Using UPET and PET-OMat-S, we sought the biaxial strain in the (001) plane at which the strain normal to the plane of TiTaAl6 (C2/m) comes to 1.301 %, with a tolerance of 0.100 %. The calculations are limited to -2, -1, +1 and +2 %.

The run at +1 % comes first and gives -0.693 %.
-2 % is run next, because the value is too low and a crystal that is stretched in a plane usually gets thinner across it. It gives 1.321 %.
The result is within tolerance, which ends the search after two runs.
Interpolation between the runs gives about -1.97 % for exactly 1.301 %.